**Finding the biaxial strain in the (001) plane that gives Ta2VMn (P2/m) a chosen density**

Runs with MACE-MPA-0 in MACE are used to find the biaxial strain in the (001) plane that brings the density of Ta2VMn (P2/m) to 12.41 g/cm³, within 0.02 g/cm³. Calculations are available only at -2, -1, 0, +1 and +2 %.

The search starts at 0 %, which gives 12.66 g/cm³. +1 % comes next and gives 12.54 g/cm³. It was chosen because the value so far is too high and stretching a crystal usually lowers its density. The last two runs, joined by a straight line, point to about +2.1 %. At +2 %, the nearest available setting, the value is 12.41 g/cm³. The search therefore ends, since the result is within the tolerance.

The following table gives every run in the sequence in which it was carried out.

| strain (%) | density (g/cm³) |
|---|---|
| 0 | 12.66 |
| 1 | 12.54 |
| 2 | 12.41 |